At which strain along [0001] under uniaxial stress would the mean nearest-neighbour distance of ZnHgSeS (R3m) come to 2.476 Å, within 0.001 Å? We answered this with PBE runs in Quantum ESPRESSO. Only the settings -3.6, -2.4, -1.2 and 0 % were accessible to the calculations.

At -3.6 %, the first result was 2.471 Å. -2.4 % came next and gave 2.476 Å. It was chosen because the value had been too low and stretching a crystal usually moves its atoms apart. It was within the tolerance, so the search stopped there.